# The share of In replaced by Al at which InN (wurtzite) reaches a chosen lattice parameter c

At which share of In replaced by Al does the lattice parameter c of InN (wurtzite) come to 5.2278 Å, within 0.0400 Å? This is determined here with PBE calculations carried out in the unnamed plane-wave code. It should be kept in mind that the runs are restricted to the settings 0, 16.7, 66.7, 83.3 and 100 %.

The first calculation, at 83.3 %, gives 5.1476 Å. This is too low, and a single run does not show which way the setting should move, so a second run is made at 16.7 %. It gives 5.6555 Å. The last two runs define a straight line that crosses the target at about 73 %. Of the available settings, 66.7 % is closest, and it yields 5.2493 Å. This is within the tolerance, and the search ends here after three runs.